We have been working through 9 crystals that contain indium to find one with a band gap of 0.9 eV, within 0.1 eV, by calculating the band gap of each candidate in turn with revTPSS in VASP. The geometries entering these calculations come from an earlier relaxation with PBE. We started from the known mean atomic mass of all candidates, given in the table below.

| candidate | structure | mean atomic mass (u) |
|---|---|---|
| Sc4InB2N7 | Cm | 29.59 |
| Sc5InN6 | P2/m | 35.30 |
| Mg3In2N4 | C2/c | 39.84 |
| GaIn2As2P | I-4m2 | 80.03 |
| InNi4Si | P-6m2 | 62.95 |
| Sc2AlGa3In2O12 | R3 | 37.38 |
| VInSnC | P3m1 | 74.12 |
| YSc2In2N5 | I4mm | 47.85 |
| BaHfInSi2 | Cmmm | 97.36 |

Within crystals that contain indium, earlier results show the mean atomic mass and the band gap moving in opposite directions for the most part, with a higher mean atomic mass mostly meaning a smaller band gap, and this informed the order of the search.

1. For YSc2In2N5, the first candidate, the band gap turned out to be 0.7 eV.
2. As that fell short of the target, Mg3In2N4 followed, a crystal with a lower mean atomic mass (39.84 u), and it gave 0.1 eV.
3. Against our expectation, Mg3In2N4 took us further from the target, which shows that the mean atomic mass is not the only factor involved. The search went on nonetheless. Since the value lay below the target, the next candidate was Sc4InB2N7, which has a lower mean atomic mass of 29.59 u, and its calculation returned 0.9 eV.

This is the crystal that was sought, so the search ended here after three runs.